Finding the thickness of a film with (11-20) faces that gives MgZnSe2 (R3m) a set band gap

The task is to set the thickness of a film with (11-20) faces so that the band gap of MgZnSe2 (R3m) is 2.687 eV, give or take 0.050 eV. We use LDA calculations in CP2K 2026.2. The crystal structures were relaxed with PBE before these calculations. The runs are limited to 4.1, 8.3, 12.4 and 16.6 Å.

The first result, at 8.3 Å, is 2.053 eV. This is too low. One run does not show which way to go. So we make a second run at 4.1 Å. It gives 2.657 eV. That is close enough to the target of 2.687 eV. The search stops here.